**Target mean nearest-neighbour distance of YAl3N4 (Cmmm): scan over biaxial strain in the (001) plane**

The mean nearest-neighbour distance of YAl3N4 (Cmmm) was to be brought to 2.12 Å, within 0.01 Å, by choice of the biaxial strain in the (001) plane. The runs used MACE-MPA-0+D3(BJ) in MACE 0.3.16. Only the settings -1.5, 0, +1.5 and +3 % were available for the runs.

The first run, at 0 %, gave 2.08 Å.
With the value so far too low, the search moved to the side indicated by the physics, because stretching a crystal usually moves its atoms apart. The run at +3 % gave 2.12 Å.
With this the target was reached within the tolerance. The search took two runs in total.